### Which pressure gives the wanted mean nearest-neighbour distance for GaIn3P4 (Pmmm)

The mean nearest-neighbour distance of GaIn3P4 (Pmmm) should come to 2.683 Å, within 0.002 Å. The question is which pressure achieves this. Runs with PET-OMAD-S in UPET 0.3.1 are used to find out. Only 0, 1.5, 3 and 4.5 GPa can be used. Other settings are not available for runs.

The opening run uses 0 GPa. It yields 2.699 Å. So far the result is too high. Since pressure usually brings the atoms closer together, the search moves to 1.5 GPa. That run gives 2.684 Å. The result meets the target of 2.683 Å within the tolerance. The search stops after two runs.